Among 12 crystals of space group R-3m that contain selenium, the aim is to find one with a density of 6.338 g/cm³, within 0.200 g/cm³. The density is calculated with r2SCAN in GPAW 26.7.0, one candidate at a time. The mean atomic mass is already known for every candidate. The table below lists it.

```
candidate  mean atomic mass (u)
AgAu3Se2                  142.8
Sn2SeS                     87.1
Sn2TeSe                   111.0
InAgSe2                    95.2
YSeF                       62.3
AgBiSe2                   118.7
Pb2SeS                    131.4
Zn2TeSe                    84.3
Ge2SeS                     64.1
Rh3Pb2Se2                 125.9
NaTlSe2                    96.3
Pd3Pb2Se2                 127.4
```

For crystals of space group R-3m that contain selenium, those with a higher mean atomic mass have mostly shown a higher density in earlier results. The choice of the next candidate follows this pattern. Sn2SeS is calculated first. The result is 5.617 g/cm³. The value falls short of the target, so the search moves to a higher mean atomic mass. The next candidate, NaTlSe2, has 96.3 u. It yields 6.297 g/cm³. This crystal is therefore the one sought, and the search ends.